# Identifying a crystal with a given minimum direct gap among crystals that contain cerium

Using PBE in GPAW 26.7.0, we calculated the minimum direct gap for one candidate at a time in order to find which of 12 crystals that contain cerium reaches 0.50 eV within 0.05 eV. The table below gives the volume per atom of every candidate as known from previous calculations.

| candidate | volume per atom (Å³) |
|---|---|
| CeSeO (half-Heusler) | 21.1 |
| SrCeO3 (P3m1) | 15.7 |
| CeSO (half-Heusler) | 19.0 |
| BaCeO2F2 (R3m) | 16.8 |
| Ce2ZrO6 (P-3m1) | 12.8 |
| CeO2 (fluorite) | 13.6 |
| Li2CeAs2 (P-3m1) | 21.8 |
| CeTeO (half-Heusler) | 25.5 |
| CeO2 (I4_1/amd) | 18.3 |
| CeO2 (rutile) | 16.1 |
| CeAg2As2 (P-3m1) | 22.4 |
| Li8CeO6 (R-3) | 10.1 |

Earlier data for crystals that contain cerium suggest that the volume per atom and the minimum direct gap vary in opposite directions: where the volume per atom is larger, the minimum direct gap is mostly smaller. The choice of candidates followed this pattern. We began with Li2CeAs2, for which the minimum direct gap was calculated to be 0.67 eV. To lower the value, a candidate with a larger volume per atom was selected. CeAg2As2, with 22.4 Å³, gave 0.48 eV. As the value lies within the tolerance, this is the crystal sought, found after two runs.